We search for the biaxial strain in the (001) plane that brings the minimum direct gap of Mg4ZrN4 (P-43m) to 2.608 eV within 0.008 eV, using rVV10 in Quantum ESPRESSO. The crystal structures come from an earlier relaxation with PBE. The available runs cover 0, +0.5, +1 and +1.5 % and no settings in between.

We start at +0.5 % and obtain 2.720 eV. That lies above the target. One run cannot show which way to move, so the next run goes to +1 % and gives 2.666 eV. A straight line through the last two runs reaches the target at about +1.54 %. The nearest available setting is +1.5 %, which gives 2.612 eV. The result lies within the tolerance, which ends the search after three runs.

The table below gives the full sequence of runs, in the order in which we made them.

\begin{tabular}{lr}
\hline
strain (\%) & minimum direct gap (eV) \\
\hline
0.5 & 2.720 \\
1 & 2.666 \\
1.5 & 2.612 \\
\hline
\end{tabular}